Biaxial strain in the (100) plane as a handle on the volume per atom of VP2O7 (P2_1)

I looked for the biaxial strain in the (100) plane that brings the volume per atom of VP2O7 (P2_1) to 12.862 Å³, within 0.050 Å³, using PBE in the unnamed plane-wave code. The calculations can only be done at -2.4, -1.2, 0, +1.2 and +2.4 %. Any answer has to come from that set.

At +2.4 %, the first calculation comes out at 13.618 Å³. As the value is too high and stretching a crystal usually gives it more volume, the search shifts to 0 %. That run gave 13.116 Å³. The linear estimate from the last two runs is about -1.2 %. I used the nearest available setting, -1.2 %, and got 12.872 Å³. That sits within the tolerance of the target, so no further runs are needed. Total: three runs.

For reference, this table lists every run from above in the order they were done.

```
strain (%)  volume per atom (Å³)
2.4                       13.618
0                         13.116
-1.2                      12.872
```